Calculations with rVV10 in the unnamed code locate the strain along a shortest lattice vector under uniaxial stress that brings the film height of GeSb2Te2Se2 (single layer) to 10.969 Å, within 0.005 Å. The computed data cover only the settings -1.5, -0.75, 0, +0.75 and +1.5 %.

A first calculation at 0 % yields 11.021 Å. To learn which way lowers the value, which is too high, a second run at -0.75 % follows, with 11.049 Å.

A linear estimate places the target at about +1.39 %. The run at the nearest setting, +1.5 %, yields 10.969 Å. The result matches the target of 10.969 Å within the tolerance, so the search ends after three runs.